We search 8 crystals of space group C2 that contain oxygen for an electronic permittivity of 6.6, allowing a deviation of 0.1. The calculations, one candidate at a time, use PBEsol in the unnamed plane-wave code.

For every candidate the minimum direct gap is known from earlier calculations, and the table below summarises these values.

```
candidate,minimum direct gap (eV)
TiSi2O6,4.36
Lu4S5O,2.36
Na3LiNb4O12,3.88
V2ZnO6,2.63
B3BiO6,4.34
YScSi2O7,4.94
Ga3AsP2O12,3.91
Y2TaNbO8,3.89
```

For crystals of space group C2 that contain oxygen, earlier results suggest that a larger minimum direct gap mostly goes with a lower electronic permittivity. This trend helps us decide which candidate to try next.

As a first candidate we take YScSi2O7, which gives 3.5.

The result lies below the target. Following the rule of thumb, we pick a crystal whose minimum direct gap is smaller, namely V2ZnO6 (2.63 eV), and obtain 4.6.

Since we are below the target, the next candidate should have a smaller minimum direct gap. We choose Lu4S5O, whose minimum direct gap is 2.36 eV, and get 6.6.

This crystal is therefore the one we were looking for, and the search ends here.